Among 11 crystals that contain phosphorus, which one has a mean nearest-neighbour distance of 2.4949 Å, to within 0.0200 Å? Candidates are calculated one after the other with PET-OMat-S in UPET 0.3.1. The table below gives the known mean atomic mass of every candidate.

\begin{tabular}{lr}
\hline
candidate & mean atomic mass (u) \\
\hline
Ti2CoAuP2 (Pmn2\_1) & 69 \\
In3AsP2 (Imm2) & 80 \\
ZnSiAsP (Cc) & 50 \\
In5As2P2N (R3m) & 80 \\
FeP2 (Pnnm) & 39 \\
CsCd4P3 (P4/mmm) & 84 \\
AlGa4Sb3P2 (R3m) & 73 \\
BiPO4 (Cmcm) & 51 \\
Al3P2N (Imm2) & 26 \\
Ta2NbMoP4 (P3m1) & 84 \\
TiRuP (P-62m) & 60 \\
\hline
\end{tabular}

The selection of candidates is guided by earlier results for crystals that contain phosphorus, in which a higher mean atomic mass mostly goes with a larger mean nearest-neighbour distance.

1. Starting with In3AsP2, the result obtained is 2.5955 Å.
2. This is too high, so a crystal with a lower mean atomic mass is chosen next: AlGa4Sb3P2, with a mean atomic mass of 73 u. It gives 2.5072 Å.

This is the crystal that was sought, and the search concludes here.